We want to find the share of P replaced by As at which the mean nearest-neighbour distance of B2PN (P3m1) reaches 1.7062 Å, within 0.0010 Å. To answer this, we run MACE-MPA-0 calculations in MACE. For this question, results are available only for 0, 33.3, 66.7 and 100 %.

At 66.7 %, the first calculation yields 1.7140 Å. That lies above the target. To see which direction helps, we add a run at 0 %, and obtain 1.7007 Å. A linear estimate from the last two runs points to about 28 %. The nearest setting we can use is 33.3 %, and it gives 1.7066 Å. The result is within the tolerance of the target value, so no further runs are needed. In total the search took three runs.